### Setting the mean nearest-neighbour distance of FeCoSi4 (R-3m) by varying the biaxial strain in the (0001) plane

Which biaxial strain in the (0001) plane gives FeCoSi4 (R-3m) a mean nearest-neighbour distance of 2.312 Å, allowing 0.002 Å? The answer comes from calculations with MACE-MPA-0, run in MACE. Runs can only be done at -2.4, -1.2, 0, +1.2 and +2.4 %. Nothing in between is available.

We start at +2.4 % and obtain 2.334 Å. So far the result is too high. It is known that stretching a crystal usually moves its atoms apart. This points to +1.2 % as the next setting, and it gives 2.332 Å. Right direction, but too short a step. The run at 0 %, further on, yields 2.330 Å.

The value moved toward the target without reaching it. Going further, to -1.2 %, gives 2.317 Å. Not far enough yet, so the search moves on to -2.4 %, which gives 2.305 Å. Between the neighbouring settings -2.4 % and -1.2 % the result passes 2.312 Å, yet neither lands within the tolerance. -1.2 % is nearer, at 2.317 Å. By straight-line interpolation, the target would be reached at about -1.7 %.